At which biaxial strain in the (100) plane does the density of NiPdPt2Si4 (Pm) reach 10.045 g/cm³, to within 0.020 g/cm³? We answer this with PBEsol calculations in the unnamed code. The set of possible settings is limited to -2, -1, 0, +1 and +2 %.

Our first run is at 0 %. It yields 9.853 g/cm³.

Because stretching a crystal usually lowers its density, a value that is too low calls for -2 % next. This run gives 10.037 g/cm³. That is close enough to the target of 10.045 g/cm³, and the search stops.